**Picking a crystal from the crystals of space group R3m by its Debye temperature**

I want to find which of 12 crystals of space group R3m has a Debye temperature of 300 K, within 10 K. I calculate the Debye temperature for one candidate at a time with PET-OMat-S in UPET 0.3.1. Candidates with their mean atomic mass, known in advance:

| candidate | mean atomic mass (u) |
|---|---|
| MgHg4SeS4 | 103.4 |
| Ti4NiPt3Ge4 | 93.8 |
| CdCuSe2 | 83.5 |
| Si6SnC | 37.4 |
| Nb3V3Mn2 | 67.7 |
| Ga5As2P3 | 59.1 |
| ZnBe3Se3S | 45.2 |
| Ni3Ag4Rh | 88.8 |
| SrZrPI | 84.2 |
| Al2In3As3P2 | 68.5 |
| Al3B2P5 | 25.7 |
| Al2Ga3SbAs4 | 68.5 |

I go by a trend among crystals of space group R3m: a higher mean atomic mass usually comes with a lower Debye temperature.

Candidate 1 is CdCuSe2. Result: 159 K. To bring the value up I chose Ga5As2P3, whose mean atomic mass of 59.1 u is lower. Its result is 370 K. The linear estimate from the last two results is a mean atomic mass of about 67.2 u. The closest remaining candidate is Nb3V3Mn2, at 67.7 u, which gives 331 K. Too high. I moved to Al2In3As3P2, whose mean atomic mass is higher (68.5 u), and got 299 K. Good enough: this crystal meets the target, and it took four runs.